## Which number of layers gives SnO (P4/nmm) the desired minimum direct gap

We ask at which number of layers the minimum direct gap of SnO (P4/nmm) reaches 2.52 eV, within 0.08 eV. r2SCAN+rVV10 calculations in VASP answer this. The crystal structures were relaxed with rev-vdW-DF2 beforehand. Calculations are available only at 1, 2, 3 and 5 layers.

At 1 layer, the result is 3.60 eV. The search began at an end of the available settings. That result exceeds the target. The next candidate is 3 layers, on the only side left. It yields 2.22 eV. The results at 1 layer and 3 layers lie on either side of the target. A run at 2 layers gives 2.51 eV. This value is close enough to 2.52 eV. The search is complete after three runs.

The following table gives every run in sequence.

| layers | minimum direct gap (eV) |
|---|---|
| 1 | 3.60 |
| 3 | 2.22 |
| 2 | 2.51 |